The search varies the pressure until the density of MgHgCl4 (P-4m2) matches 4.206 g/cm³ within 0.040 g/cm³, using PET-OMat-S+D3(BJ) in UPET 0.3.1. Runs are possible at 0, 1, 2 and 4 GPa only.

The initial setting is 0 GPa, and the result is 3.746 g/cm³.

The value so far is too low. Since pressure raises the density, the search moves to 1 GPa, which gives 4.230 g/cm³. The value falls within the tolerance of the target, which ends the search.